Picking one crystal from crystals with the rock-salt structure that contain germanium by its Young's modulus

This search goes through 8 crystals with the rock-salt structure that contain germanium, one at a time, until one shows a Young's modulus of 105 GPa within 1 GPa. Method: PET-MAD-S 1.6 in UPET.

The candidates, with volume per atom as known from earlier calculations:

```
candidate,volume per atom (Å³)
GeS,19.9
TiGe,17.1
ZrGe,20.4
NbGe,18.0
GeTe,26.6
GeSe,22.4
GeSn,23.9
GeC,10.2
```

For crystals with the rock-salt structure that contain germanium, earlier calculations found a lower Young's modulus mostly where the volume per atom is larger. The next candidate is picked on that basis.

Starting with GeS: 90 GPa. Since the value is too low, NbGe is tried next for its smaller volume per atom of 18.0 Å³. It gives 105 GPa. Found after two runs: this crystal is within the tolerance of the target value.